### Which biaxial strain in the (0001) plane brings ScGa2InO6 (R3) to the target band gap?

This part looks for the biaxial strain in the (0001) plane that gives ScGa2InO6 (R3) a band gap of 3.359 eV, within 0.020 eV. All runs use r2SCAN in VASP 6.6.1. We can only run the calculation at -1.5, -0.75, 0, +0.75 and +1.5 %.

Our first run is at 0 % and gives 3.459 eV. That is too high, and one run does not tell us which way to go, so we try a second run at +0.75 %. It gives 3.356 eV. This is close enough to the target of 3.359 eV, and the search ends after two runs. To hit 3.359 eV exactly, interpolation between the runs points to about +0.728 %.